## Selecting from crystals that contain tantalum by density of states near the Fermi level

Which of 9 crystals that contain tantalum has a density of states near the Fermi level of 0.7 states/eV per atom, within 0.1 states/eV per atom? We calculate the density of states near the Fermi level with PBEsol in VASP 6.6.1, one candidate at a time.

The table lists the mean nearest-neighbour distance of every candidate, taken from earlier calculations.

| candidate | mean nearest-neighbour distance (Å) |
|---|---|
| TiTa (Pmm2) | 2.6932 |
| TaNbCrC3 (Imm2) | 2.1425 |
| Ta8Cr (I4/mmm) | 2.7597 |
| Ta3NbMo4 (P4/mmm) | 2.7666 |
| TiTaCr2C2 (P4mm) | 1.9999 |
| Ta2AlCu (Pmmm) | 2.7492 |
| TaNbMo2P4 (Pmm2) | 2.4700 |
| TaNb4N5 (I4/m) | 2.1467 |
| Ta3WSi2 (Fmm2) | 2.5693 |

Among crystals that contain tantalum, earlier results show that a larger mean nearest-neighbour distance mostly goes with a higher density of states near the Fermi level. This guides the choice.

We start with TaNbCrC3. Its density of states near the Fermi level comes out as 0.4 states/eV per atom. The result falls short of the target. We move to a larger mean nearest-neighbour distance and pick TaNbMo2P4 (2.4700 Å), which gives 0.4 states/eV per atom. The result stays under the target. The next candidate, Ta2AlCu, has a larger mean nearest-neighbour distance (2.7492 Å) and gives 0.5 states/eV per atom. The value is too low. Next comes Ta3NbMo4, with a larger mean nearest-neighbour distance of 2.7666 Å, and it gives 0.6 states/eV per atom. That is within the tolerance, so this crystal is the one sought. The search stops here.